Using PW91 in VASP 6.6.1, candidates from 9 crystals that contain calcium are calculated one after another to find a minimum direct gap of 3.98 eV, within 0.20 eV. Structures used here come from an earlier relaxation with PBEsol.

The table below lists the mean atomic mass, already known, for each candidate.

```
candidate  structure  mean atomic mass (u)
CaSO4         P6_222                  22.7
SrCaF4          R-3m                  33.9
CaMg2BiAs       P3m1                  74.5
CaHfAl2O6       Imm2                  36.9
CaSO4         Pmn2_1                  22.7
Ca2SnO4         Pbam                  37.6
CaTeO4        P6_222                  38.6
CaSeO4        P6_222                  30.5
CaPbF4          R-3m                  53.9
```

In earlier results for crystals that contain calcium, the minimum direct gap is mostly smaller where the mean atomic mass is higher. This is used to choose the next candidate.

First in line is CaSO4 (P6_222), whose minimum direct gap is 5.91 eV.

Too high. Next comes Ca2SnO4, whose mean atomic mass is higher, at 37.6 u, and its result is 3.00 eV.

Linear estimation from the last two results suggests a mean atomic mass of about 32.6 u. With 33.9 u, SrCaF4 is the nearest candidate left. It yields 7.31 eV.

From a linear estimate through the last two results, the target lies near a mean atomic mass of 36.8 u. The closest remaining candidate is CaHfAl2O6, at 36.9 u, which gives 4.16 eV.

Its value matches the target of 3.98 eV within the tolerance, so the search ends here.